For SnSe2 (CdI2 type), the strain along [1-100] under uniaxial stress is varied until the minimum direct gap equals 0.978 eV within 0.010 eV. Each run uses PBE+D3(BJ) in GPAW. Runs are possible only at the following settings: -2.25, -1.5, -0.75 and 0 %.

A first calculation at 0 % gives 0.840 eV. The first run used the outermost setting and gave a value that is too low. Only settings on one side remain, so the next run uses -1.5 %. It gives 0.980 eV. The result matches 0.978 eV within the tolerance. The search ends here. By interpolation, the value would equal 0.978 eV exactly at about -1.479 %.